### Tuning the mean nearest-neighbour distance of CrMoN2 (P6_3/mmc) through the biaxial strain in the (0001) plane

The aim of this part of the work was to locate the biaxial strain in the (0001) plane for which the mean nearest-neighbour distance of CrMoN2 (P6_3/mmc) equals 2.082 Å within a tolerance of 0.002 Å. The calculations were carried out with optB88-vdW in VASP 6.6.1. Since runs are possible only at 0, +1.2, +2.4 and +3.6 %, the answer is restricted to these values.

At 0 %, the initial run gives 2.071 Å. It is known that stretching a crystal usually moves its atoms apart. As the current result was too low, this pointed to +2.4 % as the next setting, and the run there gave 2.094 Å. The straight line defined by the last two results crosses the target at approximately +1.1 %, so the next run was made at +1.2 %, the nearest available setting. It yields 2.082 Å. This value lies within the tolerance, so the search was complete after three runs.